Among 12 films that contain sulfur, one is sought whose electron affinity equals 5.15 eV, to within 0.07 eV. Candidates are calculated one after another with PBE, using CP2K 2026.2. The crystal structures used in these calculations had previously been relaxed with PBEsol.

The table below lists the band gap of every candidate, taken from earlier calculations.

| candidate | crystal structure | film | band gap (eV) |
|---|---|---|---|
| HgS(110) | zinc blende | 16.6 Å | 0.303 |
| Na3PTeS3(001) | – | 14 Å, Te at the surface | 1.668 |
| TiAg4S4(100) | I-42m | 11.8 Å | 0.893 |
| AlAgS2(11-20) | P3m1 | 15.7 Å | 1.587 |
| ScBS3(100) | I-4m2 | 3.4 Å | 1.066 |
| MnHgSeS(11-20) | P3m1 | 8.3 Å | 0.379 |
| Cd4Te2SeS(010) | Cm | 4.4 Å | 2.116 |
| HfSnS4(110) | Imma | 10.2 Å | 1.119 |
| KHS(010) | P2_1/m | 9.7 Å | 3.128 |
| Ag2S(100) | Cmcm | 7.0 Å | 0.826 |
| CuAgS(010) | Cmcm | 13.5 Å | 0.317 |
| ZrTiS4(010) | P2_1/m | 5.5 Å | 0.519 |

The choice of candidates rests on earlier findings for films that contain sulfur, according to which their band gaps and electron affinities mostly vary in opposite directions.

The initial candidate, CuAgS(010), gives a value of 4.52 eV. Since the value falls short of the target, the search turns to a crystal with a smaller band gap, namely HgS(110) (0.303 eV). The result is 5.19 eV. With this value the search is complete, as this crystal meets the requirement.